Exercise: adjusting the biaxial strain in the (10-10) plane to set the volume per atom of AlB5N6 (P3m1)

Using GPAW 26.7.0 with PBEsol, we search for the biaxial strain in the (10-10) plane at which the volume per atom of AlB5N6 (P3m1) equals 6.34 Å³ within 0.02 Å³. The set of available settings is limited to -3.6, -2.4, -1.2 and 0 %.

Starting at 0 %, we obtain 6.61 Å³.

At this stage the value is too high. We know that stretching a crystal usually gives it more volume, so we move to -1.2 % and obtain 6.47 Å³.

A linear estimate from the last two runs puts the target at about -2.3 %. The nearest setting we can use is -2.4 %, giving 6.34 Å³.

As this falls within the tolerance, we stop the search, having made three runs in total.